The aim is a crystal with a maximum zone-centre phonon frequency without LO shift of 642 cm⁻¹, within 20 cm⁻¹, chosen from 14 crystals that contain arsenic. Candidates are calculated one by one with PET-MAD-S 1.6 in UPET. The table below lists the mean nearest-neighbour distance of every candidate, taken from earlier calculations.

| candidate | mean nearest-neighbour distance (Å) |
|---|---|
| Zr5As4 (P6_3/mcm) | 2.76 |
| Ga4SbAsP2 (Pmm2) | 2.43 |
| AlAsPN (Pmm2) | 2.09 |
| CsY2AsC (P4mm) | 2.74 |
| Al3Ga2As5 (R3m) | 2.46 |
| In3TlAs3P (Amm2) | 2.62 |
| TaNbSbAs (Cm) | 2.66 |
| CaAlAs (P3m1) | 2.70 |
| AlInB2As4 (R3m) | 2.22 |
| NbZn2BAs4 (I-4) | 2.24 |
| CdHgAsBr (R3m) | 2.64 |
| Ca2Li2AsP (Pmm2) | 2.65 |
| BeSnAs2 (R3m) | 2.40 |
| Al4GaSbAs4 (R3m) | 2.47 |

Earlier results tell me that, for crystals that contain arsenic, the maximum zone-centre phonon frequency without LO shift mostly goes down when the mean nearest-neighbour distance goes up. This guides which candidate I try next. The first candidate is CaAlAs. It gives 303 cm⁻¹. Too low, then. I move to AlInB2As4, whose mean nearest-neighbour distance is smaller at 2.22 Å, and get 655 cm⁻¹. That meets the target 642 cm⁻¹ within the tolerance, so the search ends with this crystal.